**Tuning the minimum direct gap of CsHgF3 (cubic perovskite) by pressure**

Calculations (mBJ, VASP 6.6.1) are used to find at which pressure the minimum direct gap of CsHgF3 (cubic perovskite) equals 5.403 eV, to within 0.030 eV. The crystal structures had been relaxed beforehand with r2SCAN. The available settings are limited to 0, 2.5, 5 and 10 GPa.

The search begins at 0 GPa, which gives 5.192 eV. With the first value too low and the first setting already at the edge of the range, all remaining candidates lie on one side. The run at 5 GPa followed, giving 5.613 eV.

By a straight line through the two latest results, the target lies at about 2.5 GPa. The run at 2.5 GPa, nearest to it, gives 5.415 eV. This meets the target of 5.403 eV within the tolerance. No further runs were made.